Calculations with PBEsol in Quantum ESPRESSO 7.5 are used to find the share of Mo replaced by Ti at which the Young's modulus of MoB2 (P6/mmm) comes to 462 GPa, within 7 GPa. The choice of setting is confined to 0, 33.3, 66.7 and 100 %, as runs cannot be performed anywhere else.

A first run was made at 100 %, giving 607 GPa. The first run used an extreme setting and gave too high a value. The search can therefore proceed in one direction only, and 66.7 % is selected next. The result is 582 GPa. Since the last step moved in the right direction but fell short, a run further on, at 33.3 %, was made and gave 479 GPa. The direction of the last step was correct, but it did not go far enough. At 0 %, further on, 443 GPa was obtained. Between the neighbouring settings 0 % and 33.3 %, the results pass the target of 462 GPa, yet neither is within the tolerance. It is estimated by linear interpolation that the target is reached at about 18 %. The closest value obtained is 479 GPa, with 33.3 %.